Biaxial strain in the (100) plane required for a target density in HfTiS4 (I-4m2)

To find at which biaxial strain in the (100) plane the density of HfTiS4 (I-4m2) comes to 4.438 g/cm³, within 0.007 g/cm³, we ran calculations with r2SCAN in VASP 6.6.1. The available settings are limited to 0, +0.5, +1 and +1.5 %, and no runs are possible between or beyond them.

We start at 0 %, which gives 4.492 g/cm³. The value so far is too high. Since stretching a crystal usually lowers its density, the next run moves to +0.5 %, which gives 4.457 g/cm³.

Drawing a straight line through the last two results gives about +0.77 % for the target. The closest setting that can be run is +1 %. It gives 4.423 g/cm³. The target of 4.438 g/cm³ falls between the results of neighbouring settings +0.5 % and +1 %. Neither of these is within the tolerance, and there is no setting in between, so the search stops here. The closer of the two is +1 %, with 4.423 g/cm³. On a straight line between the two results, 4.438 g/cm³ would be reached at about +0.78 %.